Determination of the biaxial strain in the (0001) plane at which LuSi2 (P6/mmm) attains a prescribed volume per atom

It is asked at which biaxial strain in the (0001) plane the volume per atom of LuSi2 (P6/mmm) reaches 17.860 Å³, within 0.020 Å³. The question is answered by calculations with PBE+D3 in Quantum ESPRESSO. The settings open to calculation are restricted to 0, +0.5, +1 and +1.5 %.

At 0 %, the first run yields 17.715 Å³. Because the current result is too low and stretching a crystal usually gives it more volume, the search proceeds to +1 %. The value found there is 17.919 Å³.

From a straight line through the two most recent results, the target is expected at about +0.71 %. At +0.5 %, the closest setting available, 17.812 Å³ is obtained. Although the results for the neighbouring settings +0.5 % and +1 % lie on either side of the target of 17.860 Å³, both fall outside the tolerance. The best available result is therefore that for +0.5 %, namely 17.812 Å³. If the result is assumed to vary linearly between +0.5 % and +1 %, the target corresponds to about +0.72 %.